This search looks among 10 films with (110) faces for a surface energy of 0.92 J/m² within 0.06 J/m². Candidates are taken one by one, and each is calculated with PBEsol in GPAW 26.7.0. The mean nearest-neighbour distance of each candidate is known from earlier calculations and is listed in the table below.

| candidate | crystal structure | film | mean nearest-neighbour distance (Å) |
|---|---|---|---|
| Li3Ag(110) | Fm-3m | 4.5 Å | 2.73 |
| SnO2(110) | rutile | 6.8 Å | 2.01 |
| BaGe5(110) | Imma | 6.3 Å | 2.68 |
| TiNbRu2(110) | P4/mmm | 6.5 Å | 2.62 |
| SiTe2(110) | I-42d | 6.7 Å | 2.42 |
| Li2CdGe(110) | Heusler | 6.7 Å | 2.68 |
| SrGa2CdPd(110) | P4/nmm | 4.4 Å | 2.67 |
| Pb2TeS(110) | P4/mmm | 6.3 Å | 2.83 |
| NaBr(110) | rock salt | 4.2 Å | 2.79 |
| Al3Rh(110) | P4/mmm | 8.0 Å | 2.61 |

For films with (110) faces, earlier results suggest that the surface energy is mostly lower where the mean nearest-neighbour distance is larger. We use this as a guide.

The first candidate is Li3Ag(110), and its surface energy comes out as 0.61 J/m². Because the last result is too low, the next choice is TiNbRu2(110), a crystal with a smaller mean nearest-neighbour distance (2.62 Å). It gives 2.56 J/m². The result is too high. Going to a larger mean nearest-neighbour distance leads us to BaGe5(110) (mean nearest-neighbour distance 2.68 Å), with a result of 0.66 J/m². We next take SrGa2CdPd(110), whose mean nearest-neighbour distance of 2.67 Å is closest to the linear estimate of 2.67 Å from the last two results. It gives 0.91 J/m². This crystal meets the target within the tolerance, and no further candidates need to be checked.